The question is at which biaxial strain in the (010) plane the maximum zone-centre phonon frequency without LO shift of PtMo (Pmma) reaches 234.1 cm⁻¹, within 1.0 cm⁻¹. I approached it with PBEsol calculations in the unnamed code. Please keep in mind that only -2.4, -1.6, -0.8 and 0 % can be computed. Intermediate settings are not accessible.

At 0 %, the calculation gives 227.1 cm⁻¹. An extreme setting was used first, and the value it produced is too low. The remaining options are all on one side, so the next run is at -0.8 %, with the result 234.6 cm⁻¹.

This agrees with 234.1 cm⁻¹ within the tolerance, so no further runs are needed. Exactly 234.1 cm⁻¹ would be expected at about -0.747 %, by interpolation between the runs.